# AlB5P6 (Amm2) and pressure: a step-by-step search for a wanted lattice parameter b

This search asks which pressure gives AlB5P6 (Amm2) a lattice parameter b of 3.2542 Å, with a tolerance of 0.0020 Å. The answer comes from a series of calculations with rev-vdW-DF2 in VASP 6.6.1. Only 0, 1.5, 3 and 6 GPa are available as settings for the runs, and any answer must be chosen from among them.

We begin with a first run at 0 GPa, which gives 3.2982 Å.

With a value that is too high, we can use what physics tells us to pick the next setting. In this case pressure usually shortens the lattice parameters, which points toward 3 GPa, and that setting gives 3.2723 Å.

From a linear estimate based on the latest two runs, the target should be reached at about 5.1 GPa. We choose 6 GPa as the nearest setting and obtain 3.2540 Å.

This is close enough to 3.2542 Å to count as a match, so no further runs are needed. In total we made three runs.